Screening crystals that contain niobium for a chosen minimum direct gap

The question is which of 9 crystals that contain niobium has a minimum direct gap of 3.5 eV within 0.1 eV. To answer it, we calculate the minimum direct gap with G0W0@PBE in VASP, taking the candidates one by one. The geometries entering these calculations come from a prior relaxation with PBEsol. As a guide, the following table gives the known mean atomic mass of each candidate.

| candidate | structure | mean atomic mass (u) |
|---|---|---|
| NaNbSe2 | P6_3/mmc | 68.5 |
| K2TaNbO6 | P4mm | 44.8 |
| Na2TaNbO6 | Fm-3m | 41.6 |
| LiNbF6 | R-3 | 26.7 |
| NbCoSn | half-Heusler | 90.2 |
| NaNbO3 | Amm2 | 32.8 |
| Nb2O5 | C2/m | 38.0 |
| Li2NbSbO6 | R-3 | 32.5 |
| NaNbN2 | R-3m | 36.0 |

For crystals that contain niobium, earlier results suggest that the mean atomic mass and the minimum direct gap tend to move in opposite directions: a higher mean atomic mass mostly comes with a smaller minimum direct gap. This helps us choose among the candidates.

Our first choice is NaNbN2, for which we obtain 2.1 eV.

Since the value is too low, the search turns to a lower mean atomic mass, choosing LiNbF6 (26.7 u). It gives 9.6 eV.

If we draw a straight line through the last two results, the target falls at a mean atomic mass of roughly 34.3 u. The closest remaining candidate is NaNbO3, at 32.8 u, which yields 4.3 eV.

So the search comes to an end without finding the crystal. If the guiding rule holds, its mean atomic mass ought to lie between 32.8 u and 36.0 u, and the results gathered so far agree with that, but no candidate we have not yet tried has a mean atomic mass in this range. The closest value we obtained was 4.3 eV, for NaNbO3.